# Selecting from crystals of three elements a crystal of given effective electron mass

This section follows a search among 10 crystals of three elements for an effective electron mass of 0.18 mₑ, within 0.02 mₑ, in which the candidates are calculated one at a time with RPBE in SIESTA 5.4.2.

Previous calculations have already established the minimum direct gap of the candidates, and these values are listed here.

<table>
<tr><th>candidate</th><th>structure</th><th>minimum direct gap (eV)</th></tr>
<tr><td>Al5As3P2</td><td>R3m</td><td>1.98</td></tr>
<tr><td>BaZrO3</td><td>cubic perovskite</td><td>3.35</td></tr>
<tr><td>AlGa5N6</td><td>Cm</td><td>1.99</td></tr>
<tr><td>SiCO4</td><td>Cc</td><td>6.75</td></tr>
<tr><td>AlGaO3</td><td>R3m</td><td>2.70</td></tr>
<tr><td>ZrSn3S8</td><td>R-3m</td><td>0.72</td></tr>
<tr><td>PbZrO3</td><td>cubic perovskite</td><td>2.49</td></tr>
<tr><td>ScAlO3</td><td>R3c</td><td>4.73</td></tr>
<tr><td>Hf2Sn3O10</td><td>R-3m</td><td>1.32</td></tr>
<tr><td>Na3Li3As2</td><td>P3m1</td><td>0.60</td></tr>
</table>

In earlier results for crystals of three elements, the minimum direct gap and the effective electron mass have mostly risen together, so that a larger minimum direct gap points to a larger effective electron mass. This serves as a guide for the search. A first calculation, for Na3Li3As2, gives 0.10 mₑ. To raise the result, a crystal with a larger minimum direct gap is chosen, namely ZrSn3S8 at 0.72 eV, and it yields 0.19 mₑ. This meets the target 0.18 mₑ within the tolerance, and the search among the crystals concludes after two runs.